For SnSe (Pnma), we look for the share of Sn replaced by Ge that brings the lattice parameter a to 11.0947 Å, to within 0.0300 Å, using r2SCAN+rVV10 calculations in VASP. The available settings are limited to 0, 25, 62.5, 87.5 and 100 %.

Run one is at 0 % and comes out at 11.6300 Å.

Run one used an extreme setting, and its value was too high. That leaves settings on one side only, and 62.5 % comes next, giving 11.2204 Å.

Using a straight line through the two latest runs, the estimate is about 82 %. The nearest setting available is 87.5 %. Result: 11.1013 Å.

Close enough to 11.0947 Å, so no further runs are needed.